The question is at which strain along [001] under uniaxial stress the mean nearest-neighbour distance of ZrTiSi4 (F222) reaches 2.603 Å, within 0.003 Å. Calculations with PBEsol in Quantum ESPRESSO 7.5 provide the answer. Only the settings 0, +1, +2 and +3 % can be examined, as the runs are restricted to these values.

The value obtained at 0 %, the starting point, is 2.586 Å.

It is known that stretching a crystal usually moves its atoms apart. As the result so far was too low, the search continued with +2 %, yielding 2.620 Å.

A linear estimate based on the two most recent runs places the target near +1.0 %, so the next calculation is made at +1 %, the closest available setting. It yields 2.603 Å.

That result falls within the tolerance, which brought the search to an end.

The complete series of runs, in the order in which it was carried out, is given in the following table.

```
strain (%),mean nearest-neighbour distance (Å)
0,2.586
2,2.620
1,2.603
```